Which of 15 crystals that contain copper has a c-axis Drude plasma energy of 2.744 eV, to within 0.200 eV? The c-axis Drude plasma energy is calculated with r2SCAN in the unnamed plane-wave code, one candidate at a time.

Each candidate has a known Fermi velocity from earlier calculations. They are as follows.

| candidate | mean Fermi velocity (×10⁵ m/s) |
|---|---|
| AlCu2Ag (P-3m1) | 8.43 |
| CuAgIrRu (P3m1) | 4.92 |
| ScCu3 (I4/mmm) | 5.42 |
| AlCu2Ag (P-6m2) | 9.54 |
| Cu2Rh (CdI2 type) | 3.77 |
| TaAlCoCu (P4mm) | 3.79 |
| CuAgRhIr (P3m1) | 4.02 |
| TiCu2 (P6/mmm) | 4.33 |
| MgCu2 (P6/mmm) | 10.66 |
| NiCuRu2 (P3m1) | 3.26 |
| GaCu (P3m1) | 9.25 |
| TiAl2Cu (P-6m2) | 4.19 |
| TaCu2 (P6/mmm) | 5.47 |
| CuAgSn2 (P-3m1) | 10.72 |
| TiCuPtW (P4mm) | 2.24 |

Earlier results for crystals that contain copper show that those with a higher Fermi velocity mostly have a higher c-axis Drude plasma energy. This guides the choice here, though the rule is drawn from crystals that contain copper only.

The first candidate is TiCu2, with a c-axis Drude plasma energy of 6.197 eV. That is too high, so next comes a crystal with a lower Fermi velocity: TiCuPtW, at 2.24 ×10⁵ m/s. It gives 2.708 eV. This is the crystal that was looked for, so the search ends here.